Which of 13 crystals that contain zirconium has an effective hole mass of 1.25 mₑ within 0.04 mₑ is determined by PBEsol calculations in FLEUR MaX-R8.1, one candidate at a time. Before the calculations, each structure was relaxed with r2SCAN. The band gap of each candidate is known from earlier calculations:

| candidate | band gap (eV) |
|---|---|
| ZrAlAu (half-Heusler) | 0.5 |
| ZrSiC2 (R3m) | 1.0 |
| ZrGeO4 (R-3m) | 1.7 |
| BaZrAl2O6 (P4/mmm) | 1.7 |
| Ca2ZrTiO6 (P4/mmm) | 1.7 |
| ZrCoBi (half-Heusler) | 1.0 |
| MgZrN2 (P3m1) | 2.2 |
| ZrPdGe (half-Heusler) | 0.7 |
| LiZrAlPd (F-43m) | 0.8 |
| Zr3TiO8 (P4/mmm) | 1.4 |
| Ca2ZrTiO6 (Fm-3m) | 2.4 |
| CaZrTiPbO6 (I-4) | 2.5 |
| BaCaZrTiO6 (F-43m) | 2.4 |

Earlier results for crystals that contain zirconium show that those with a larger band gap mostly have a larger effective hole mass, which guides the choice.

First, CaZrTiPbO6 is calculated: 1.34 mₑ. To lower the result, Ca2ZrTiO6 (Fm-3m) is chosen for its smaller band gap of 2.4 eV. It gives 1.22 mₑ. This lies within tolerance, so this crystal is the one sought.